The task in this exercise is to find the share of Ta replaced by Ti that brings the lattice parameter a of TaC (rock salt) to 3.052 Å, to within 0.008 Å, using PBEsol as implemented in VASP 6.6.1. Calculations are available only at the following settings: 0, 33.3, 66.7 and 100 %.

A first calculation at 33.3 % returns 3.113 Å. The value is too high, but one result does not show the direction. A second run at 100 % gives 3.037 Å. The results at 33.3 % and 100 % bracket the target. At 66.7 %, in between, we obtain 3.079 Å. Here the search ends without success. The results for 66.7 % and 100 %, two neighbouring settings, bracket the target of 3.052 Å, and neither is close enough. We report 100 % as the closest, with 3.037 Å. A straight line between the two would reach the target at about 88 %.